The question here is at which biaxial strain in the (001) plane the maximum zone-centre phonon frequency without LO shift of AlGa3P2N2 (Cmm2) reaches 434.69 cm⁻¹, within 0.70 cm⁻¹. We answer it with MACE-MPA-0 calculations in MACE. The available settings for this search are 0, +1.2, +2.4 and +3.6 %, so the answer has to be taken from these alone.

We begin at 0 %, which yields 445.27 cm⁻¹.

Since the value from the first run is too high and that run already used the end of the range, every remaining candidate lies on one side. The next candidate, +2.4 %, gives 434.81 cm⁻¹.

This lies within the tolerance, which completes the search.